A band gap of 5.1 eV is wanted, within 0.2 eV. The candidates are 11 crystals of space group C2/m. Each is calculated in turn, with HSE06 in the unnamed plane-wave code. A separate method, r2SCAN, was used earlier to relax the structures.

For each candidate, the mean atomic mass is known in advance. The values are as follows.

```
candidate	mean atomic mass (u)
Ba2LaNbO6	60.2
AlIn2Cu3O6	45.3
Sc2AlAg3O6	44.7
Mg2GeSnO6	33.6
ScZn2Al2InO8	33.7
LaY2Cu3O6	50.3
CdSn5Se6	98.3
ZrO2	41.1
LaNbO4	49.3
NbAlO4	30.6
Sr2CaMgCu4Sb4	81.7
```

The choice is guided by earlier results for crystals of space group C2/m. In these, a higher mean atomic mass mostly went with a smaller band gap.

A first calculation is made for ScZn2Al2InO8. It gives 4.5 eV.

The value is too low. The next candidate, NbAlO4, has a lower mean atomic mass (30.6 u). For it, 5.1 eV is obtained.

This crystal is accordingly the one looked for, and no further crystals are examined.